This section records a search among 13 crystals of space group C2 for one with an electronic permittivity of 3.88, within 0.30. Each candidate was calculated in turn with PBE in VASP 6.6.1. I start from the band gaps obtained in earlier calculations, which the table below gives for each candidate.

```
candidate  band gap (eV)
TiGe2O6            3.997
HfSi2O6            5.043
TiSi2O6            4.075
Zr2GeO6            4.484
Si3SnO8            3.445
Al2B3Sb5           0.697
Ti2SiO6            3.558
Al2B3P5            1.031
Al2B3As5           0.990
Cd4P6ICl           1.086
Si2SnO6            3.236
SiO2               5.638
ScInGe2O7          2.752
```

I relied on a trend seen in earlier results for crystals of space group C2: where the band gap is larger, the electronic permittivity mostly falls.

1. The first candidate is Si2SnO6, and its electronic permittivity comes out as 2.75.
2. Too low, so I looked for a smaller band gap and took ScInGe2O7 (2.752 eV). The result is 3.91.

This crystal is the one I was looking for.